## A crystal with a target density from a set of crystals that contain cobalt

One candidate at a time, LDA calculations in Quantum ESPRESSO give the density of 11 crystals that contain cobalt, until one reaches 6.8 g/cm³ within 0.1 g/cm³.

The mean atomic mass of each candidate is already known:

<table>
<tr><th>candidate</th><th>mean atomic mass (u)</th></tr>
<tr><td>Fe2Co (Cmmm)</td><td>56.87</td></tr>
<tr><td>ZrCo2 (cubic Laves)</td><td>69.70</td></tr>
<tr><td>VCo2Si (Heusler)</td><td>49.22</td></tr>
<tr><td>TaCo3 (Cu3Au type)</td><td>89.44</td></tr>
<tr><td>Ga2CoNi (P4/mmm)</td><td>64.27</td></tr>
<tr><td>CoWSi (half-Heusler)</td><td>90.29</td></tr>
<tr><td>GaCo2CuO4 (C2/m)</td><td>39.39</td></tr>
<tr><td>MnCoNi2 (Pmmm)</td><td>57.81</td></tr>
<tr><td>Co2B (I4/mcm)</td><td>42.89</td></tr>
<tr><td>CoTe2 (CdI2 type)</td><td>104.71</td></tr>
<tr><td>NbAlCo2 (P4/mmm)</td><td>59.44</td></tr>
</table>

Among crystals that contain cobalt, a higher mean atomic mass has mostly gone with a higher density in earlier results. The search uses this as a guide.

The search begins with NbAlCo2, at 8.2 g/cm³. This is too high, so a crystal with a lower mean atomic mass is next: Co2B, at 42.89 u. It gives 8.8 g/cm³. Against the rule of thumb, Co2B moved the result away from the target. The mean atomic mass is not all that counts, and the search goes on. Since the value exceeds the target, GaCo2CuO4 follows, with a lower mean atomic mass (39.39 u) and a result of 6.8 g/cm³. The result meets the target of 6.8 g/cm³ within tolerance, and the search ends with this crystal after three runs.